Which of 9 crystals of space group C2/m has a maximum zone-centre phonon frequency without LO shift of 505 cm⁻¹, within 30 cm⁻¹? The maximum zone-centre phonon frequency without LO shift is calculated for one candidate at a time, with LDA in CP2K. Below is the mean nearest-neighbour distance of each candidate, taken from earlier calculations.

| candidate | mean nearest-neighbour distance (Å) |
|---|---|
| SiSnC | 1.88 |
| Si2Ge | 2.34 |
| Ni3Sn4 | 2.54 |
| SiSnPb | 2.55 |
| Ge4Te3Se | 2.86 |
| GaIn2Se3 | 2.56 |
| Ni3Sn2Sb2 | 2.55 |
| AlPN2 | 1.70 |
| Cd2Si2Te3S3 | 2.47 |

A rule from earlier results applies to crystals of space group C2/m. Those with a larger mean nearest-neighbour distance mostly have a lower maximum zone-centre phonon frequency without LO shift. So the mean nearest-neighbour distance guides the choice.

Candidate one is SiSnPb. Its calculated maximum zone-centre phonon frequency without LO shift is 455 cm⁻¹. Below target, so the search turns to a smaller mean nearest-neighbour distance. Cd2Si2Te3S3 has 2.47 Å and gives 417 cm⁻¹. This goes against the rule of thumb. Cd2Si2Te3S3 moved the result away from the target. Other factors matter besides mean nearest-neighbour distance. The search continues. As the value falls short of the target, a candidate with a smaller mean nearest-neighbour distance is chosen, namely SiSnC (1.88 Å), which yields 1005 cm⁻¹. A straight line through the last two results puts the target at a mean nearest-neighbour distance of about 2.38 Å. Of those left, Si2Ge comes nearest, at 2.34 Å. It gives 510 cm⁻¹. Close enough. This is the crystal with a result near 505 cm⁻¹, and no more candidates are needed.